## Finding the biaxial strain in the (001) plane that gives ZrTi2MoC4 (C2/m) the wanted volume per atom

We seek the biaxial strain in the (001) plane at which ZrTi2MoC4 (C2/m) attains a volume per atom of 10.640 Å³ to within 0.020 Å³, determining it through r2SCAN calculations in GPAW. Only the settings -1.5, -1, -0.5 and 0 % are accessible to the calculations, which restricts the comparison to these points.

The opening run is made at −1.5 % and returns 10.612 Å³. The result so far was too low, and since stretching a crystal usually gives it more volume, the next run used −0.5 %, which gave 10.769 Å³.

Because the target falls between what was found at −1.5 % and at −0.5 %, the search continues at −1 %, between the two, and obtains 10.690 Å³. No available setting satisfies the target of 10.640 Å³. The results for the adjacent settings −1.5 % and −1 % lie on either side of it without coming within the tolerance, and the nearer of them, −1.5 %, gives 10.612 Å³. Interpolating linearly between the two suggests that the target would be reached at about −1.32 %.